Which of 13 sheets that contain selenium has an electron affinity of 4.90 eV, within 0.05 eV? To answer this, candidates are calculated one after another using PBE in GPAW 26.7.0. Each structure had already been relaxed with PBE+D3(BJ), and these calculations were performed on the resulting geometries.

The candidates and their band gap, as obtained in earlier calculations, are tabulated below.

```
candidate	form	band gap (eV)
InSe	single layer	1.702
Hf3TiSe7S	2 layers	0.306
ZrHf3Se4S4	2 layers	0.504
WMoSe2S2	single layer	1.546
Bi2Te2Se	2 layers	0.481
W2Se3S	2 layers	1.152
ZrSe2	2 layers	0.344
Hf3Se2S4	2 layers	0.673
BiSbTeSe2	single layer	0.906
HfSe2	5 layers	0.284
PtSnSe4	3 layers	0.372
Sb2Se3	2 layers	0.786
ZrHf3Se8	2 layers	0.347
```

Among sheets that contain selenium, a larger band gap has mostly gone with a smaller electron affinity in earlier results. This trend is used to choose which candidate to try.

Starting with WMoSe2S2 gives an electron affinity of 3.88 eV.

This is too low, so a crystal with a smaller band gap comes next: Sb2Se3, whose band gap is 0.786 eV. It gives 3.99 eV.

The result lies below the target. The next choice, HfSe2, has a smaller band gap of 0.284 eV and gives 5.13 eV.

A straight line through the two most recent results gives an estimated band gap of 0.385 eV for the target. PtSnSe4, whose band gap of 0.372 eV is the nearest available, gives 4.88 eV.

The answer is PtSnSe4, with 4.88 eV, found after four runs.